### Tuning the volume per atom of AlInO3 (P6_3/mmc) by biaxial strain in the (0001) plane

For AlInO3 (P6_3/mmc) I looked for the biaxial strain in the (0001) plane that gives a volume per atom of 11.165 Å³, accepting a deviation of up to 0.009 Å³. The calculations were done with PBEsol in SIESTA. Only the following settings can be run: -0.5, 0, +0.5 and +1 %.

Starting point: 0 %, with a result of 11.102 Å³. The value so far is too low. Since stretching a crystal usually gives it more volume, I moved to +1 %, which gave 11.229 Å³. The straight line through the last two results meets the target at about +0.50 %. At +0.5 %, the closest setting, the result is 11.167 Å³. This value is acceptable, and I stopped the search.